At which biaxial strain in the (0001) plane does the band gap of Ga4TeSeS2 (P3m1) reach 0.388 eV, give or take 0.003 eV? Calculations with LDA in SIESTA 5.4.2 can answer that. Only -1.6, -0.8, 0, +0.8 and +1.6 % are available as settings for the runs.

The first run, at 0 %, gives 0.383 eV. That lies below the target. To see which way to go, a second run is made at -0.8 %, and it gives 0.372 eV. That step went the wrong way, so the next run is on the other side, at +0.8 %. It gives 0.390 eV. This is close enough to the target of 0.388 eV, and the search stops.